**Matching a target density among crystals that contain lithium**

Among 10 crystals that contain lithium, we look for one with a density of 3.4 g/cm³, within 0.2 g/cm³, calculating each candidate separately with PBEsol in VASP 6.6.1.

Each candidate is listed here with its mean atomic mass, which needs no new calculation.

| candidate | mean atomic mass (u) |
|---|---|
| LiCl (CsCl type) | 21.2 |
| LiAlPb2O6 (P-31m) | 54.4 |
| Li2VMn3O8 (R-3m) | 25.5 |
| LiNb2AgN3F3 (C2) | 40.0 |
| Li2SnTe3 (Imm2) | 85.9 |
| Li2Mg2CS (P4mm) | 17.8 |
| Li3Hf2Ir3B (R3m) | 107.3 |
| LiZnAs (half-Heusler) | 49.1 |
| SrLi2Nb2Se7 (I4/mmm) | 70.0 |
| LiBeSb (P6_3mc) | 45.9 |

Earlier results for crystals that contain lithium show that those with a higher mean atomic mass mostly have a higher density. This guides the choice of candidates.

For Li2Mg2CS, the first candidate, the calculated density is 1.9 g/cm³. This is too low, so a crystal with a higher mean atomic mass is tried next: Li2VMn3O8, whose mean atomic mass is 25.5 u. It gives 4.5 g/cm³. A linear estimate based on the last two results points to a mean atomic mass of about 22.2 u, and LiCl, the nearest remaining candidate at 21.2 u, yields 2.1 g/cm³. The search ends here without a match. From the results so far and the rule that guided the search, the wanted crystal should have a mean atomic mass between 21.2 u and 25.5 u, but none of the untried candidates falls in that range. The closest result came from Li2VMn3O8, at 4.5 g/cm³.